Question: for which biaxial strain in the (001) plane is the strain normal to the plane of GeSnO4 (Cmmm) equal to -1.581 %, within 0.200 %? I settle it with calculations at the CHGNet 0.3.0 level in the chgnet package. For the calculations, I am limited to -2, -1, +1 and +2 %.

The first run, at +1 %, gives -0.832 %. With the value too high, I use the fact that a crystal that is stretched in a plane usually gets thinner across it and pick +2 % next. This gives -1.528 %. With -1.528 % at +2 %, the target of -1.581 % is reached, after two runs in total.